Calculations with PET-OMAD-S in UPET were used to find the biaxial strain in the (100) plane that brings the density of Ta2O5 (Cmmm) to 7.703 g/cm³ within 0.020 g/cm³. The computed settings are restricted to -2, -1, 0, +1 and +2 %.

The first run, at 0 %, gives 7.610 g/cm³. Because stretching a crystal usually lowers its density and the present value is too low, setting -2 % was taken next. It gave 7.810 g/cm³. A linear estimate based on the last two runs gives about -0.9 %. Of the available settings, -1 % is closest. It yields 7.708 g/cm³. The deviation from the target of 7.703 g/cm³ is within the tolerance, and the search ends after three runs.